# Matching a required density within a set of crystals that contain sodium

Which of 11 crystals that contain sodium has a density of 4.73 g/cm³, within 0.10 g/cm³? Candidates were calculated one at a time using PBEsol in VASP. The candidates and their known mean atomic mass were as follows.

```
candidate           mean atomic mass (u)
KNa2AuO2 (I4mm)                     52.3
Na3AsS3 (R3c)                       34.3
NaAg4P2 (R-3m)                      73.8
NaAs (P2_12_12_1)                   49.0
NaAg (CsCl type)                    65.4
NaGaSi (P4/nmm)                     40.3
NaLi2Bi3S6 (C2/m)                   71.3
Na3TaNb2O9 (Cmmm)                   38.6
NaLiNb2O6 (C2/c)                    31.2
NaLiFe2Sb2 (P4mm)                   64.2
NaHf2AlO6 (P4/mmm)                  50.3
```

Among crystals that contain sodium, earlier data showed mean atomic mass and density mostly rising together: a higher mean atomic mass usually meant a higher density. Candidates were picked accordingly.

The search started with NaGaSi, which gave 3.25 g/cm³. Since the value fell short of the target, KNa2AuO2 was chosen for its higher mean atomic mass of 52.3 u. The result was 4.78 g/cm³. This crystal fulfilled the target, 4.73 g/cm³, and the search ended after two runs.